**Finding the biaxial strain in the (0001) plane that gave YNi5 (P6/mmm) a set density of states near the Fermi level**

Goal: a density of states near the Fermi level of 1.065 states/eV per atom (within 0.006 states/eV per atom) for YNi5 (P6/mmm), to be reached by adjusting the biaxial strain in the (0001) plane. All runs used PBEsol in Quantum ESPRESSO 7.5. Settings available for the runs: 0, +1, +2 and +3 %. Nothing in between could be run.

Started at 0 %. Result: 1.000 states/eV per atom.

The result of the first run, made at an end of the range of settings, was too low. That left only the settings on one side. +1 % was tried next and gave 1.027 states/eV per atom.

A linear estimate placed the target at about +2.4 %. The run was made at +2 % instead, as the nearest possible setting, and gave 1.067 states/eV per atom.

With 1.067 states/eV per atom at +2 %, the target was met. Search complete after three runs.